Which of 13 films with (11-20) faces reaches an electron affinity of 1.991 eV, within 0.040 eV? To answer this, the electron affinity is calculated with HSE06 in VASP, one candidate after another. The crystal structures used in these calculations had previously been relaxed with PBE.

Earlier calculations have already provided the band gap for every candidate, and these values are collected below.

```json
[
  {"candidate": "ZnCdTe2(11-20)", "crystal structure": "P3m1", "film": "6.7 Å", "band gap (eV)": 2.688},
  {"candidate": "Pb2TeSe(11-20)", "crystal structure": "R-3m", "film": "9.0 Å", "band gap (eV)": 1.577},
  {"candidate": "Li2ICl(11-20)", "crystal structure": "R-3m", "film": "6.0 Å", "band gap (eV)": 4.460},
  {"candidate": "Al2BAs3(11-20)", "crystal structure": "P3m1", "film": "3.8 Å", "band gap (eV)": 2.310},
  {"candidate": "InSb(11-20)", "crystal structure": "wurtzite", "film": "11.7 Å", "band gap (eV)": 1.201},
  {"candidate": "AlP(11-20)", "crystal structure": "wurtzite", "film": "7.8 Å", "band gap (eV)": 2.670},
  {"candidate": "In2SbAs(11-20)", "crystal structure": "P3m1", "film": "6.8 Å", "band gap (eV)": 1.327},
  {"candidate": "AlGaSbAs(11-20)", "crystal structure": "P3m1", "film": "4.2 Å", "band gap (eV)": 2.296},
  {"candidate": "Al3As2P(11-20)", "crystal structure": "P3m1", "film": "4.0 Å", "band gap (eV)": 2.786},
  {"candidate": "NaBiTeSe(11-20)", "crystal structure": "R3m", "film": "6.5 Å", "band gap (eV)": 1.189},
  {"candidate": "InAlN2(11-20)", "crystal structure": "P3m1", "film": "8.3 Å", "band gap (eV)": 2.013},
  {"candidate": "AlB2AsP2(11-20)", "crystal structure": "P3m1", "film": "7.0 Å", "band gap (eV)": 1.508},
  {"candidate": "InCuTe2(11-20)", "crystal structure": "P3m1", "film": "6.6 Å", "band gap (eV)": 1.115}
]
```

Among films with (11-20) faces, a larger band gap has mostly gone together with a smaller electron affinity in earlier results, which provides a guide for the search.

Starting with Al2BAs3(11-20), the calculation gives an electron affinity of 3.629 eV.

Because the value exceeds the target, Al3As2P(11-20) is tried next, since its band gap of 2.786 eV is larger. It returns 3.460 eV.

The result is too high, so a candidate with a larger band gap is needed, and Li2ICl(11-20), at 4.460 eV, gives 2.013 eV.

It follows that this is the crystal being looked for, found after three runs.